The volume per atom of NbSiC2 (Pm) should come to 11.89 Å³, within 0.03 Å³. I searched for the biaxial strain in the (001) plane that does this, using PET-OMAD-S in UPET. The calculations can only be done at 0, +1.2, +2.4 and +3.6 %, so those are the values to pick from.

I began with a run at +1.2 %. It came out at 12.04 Å³. The value so far is too high. We know that stretching a crystal usually gives it more volume. So I tried 0 % next. It gives 11.88 Å³.

So 0 % does it, with 11.88 Å³. In total I needed two runs. Between the runs, an interpolation puts exactly 11.89 Å³ near +0.07 %.